Which of the 12 crystals that contain arsenic reaches an effective hole mass of 0.174 mₑ, within 0.010 mₑ, follows from calculations with LDA in CP2K, run for one candidate at a time.

The following table gives the band gap of each candidate from earlier calculations.

```
candidate,band gap (eV)
Ga4As3P (Pc),0.715
Cd2As3P (C2),0.384
Ga3AlAs4 (R3m),0.665
Ca2AsI (R-3m),1.368
Al3Ga5As5P3 (P3m1),0.855
Al4AsP3 (P-43m),1.223
Al4GaAsP4 (R3m),1.301
Ga4AsP3 (R3m),1.180
Al7Sb3As4 (R3m),0.738
Al4SbAs3 (Cm),1.087
B3SbAsP (P3m1),0.516
Al2AsP (Pmn2_1),1.328
```

For crystals that contain arsenic, earlier results link a larger band gap to a larger effective hole mass in most cases. The choice of the next candidate follows this trend.

The first candidate is Al4GaAsP4. Its effective hole mass is 0.316 mₑ. The value is too high, so Al3Ga5As5P3, with a smaller band gap of 0.855 eV, comes next and gives 0.201 mₑ. The last two results, joined by a straight line, point to a band gap of about 0.750 eV. Al7Sb3As4 (0.738 eV) lies nearest and gives 0.273 mₑ. The step to Al7Sb3As4 goes the wrong way despite the rule of thumb. The band gap guides the search only roughly. Since the value lies above the target, the search picks B3SbAsP, whose band gap of 0.516 eV is smaller. It gives 0.259 mₑ. That is too high, so the next candidate has a smaller band gap: Cd2As3P, with a band gap of 0.384 eV. It gives 0.177 mₑ. With this match, the search concludes after five runs.